# Search over the share of Pd replaced by Ni for a target density of Pd4Pt2Si3 (Amm2)

The share of Pd replaced by Ni at which the density of Pd4Pt2Si3 (Amm2) reaches 10.713 g/cm³, within 0.050 g/cm³, is sought by calculations with PBE in CP2K. Calculations are available for 0, 25, 50, 75 and 100 % only.

The first calculation, at 75 %, results in 10.487 g/cm³. As the result is too low and its dependence on the setting is not yet known, 25 % is tried as a second point. It yields 11.089 g/cm³. A linear estimate from the last two runs places the target at about 56 %, so the nearest available setting, 50 %, is used. It gives 10.732 g/cm³. This is within the tolerance, and the search is ended.